### Screening crystals of three elements for a target effective electron mass

Which of 8 crystals of three elements has an effective electron mass of 0.330 mₑ, within 0.010 mₑ? The effective electron mass is calculated with PBEsol in the unnamed plane-wave code, one candidate at a time.

The band gap of the candidates, from earlier calculations, is as follows.

\begin{tabular}{lr}
\hline
candidate & band gap (eV) \\
\hline
Cu4SeO (P-43m) & 1.114 \\
CdPbTe2 (Pmc2\_1) & 0.632 \\
K4BrCl3 (R-3m) & 4.546 \\
AlInP2 (I-42d) & 1.572 \\
SiCO4 (P2\_1) & 6.266 \\
Ag5BrCl4 (I4/mmm) & 0.416 \\
SnPBr (Cm) & 0.313 \\
Cd6SeS5 (P-4m2) & 0.860 \\
\hline
\end{tabular}

The choice is guided by earlier results for crystals of three elements, in which a larger band gap mostly comes with a larger effective electron mass.

First, Cd6SeS5 is calculated. The result is 0.099 mₑ. This is too low, so the next candidate should have a larger band gap: K4BrCl3, with 4.546 eV. It gives 0.418 mₑ. Too high. A smaller band gap should help, so the next candidate is AlInP2, with a band gap of 1.572 eV. It gives 0.335 mₑ. This crystal meets the target of 0.330 mₑ within the tolerance, so it is the one we wanted.